Question: at which biaxial strain in the (001) plane does the density of MnFe2Ni2Pd (Cm) reach 9.00 g/cm³, within 0.01 g/cm³? Calculations with PBEsol in VASP answer it. We can run at -1.2, 0, +1.2 and +2.4 % only.

At 0 %, the first run gives 9.11 g/cm³. Because stretching a crystal usually lowers its density, a value that is too high points to +1.2 % as the next setting. It gives 9.01 g/cm³. This meets the target of 9.00 g/cm³ within tolerance, and no further runs are needed.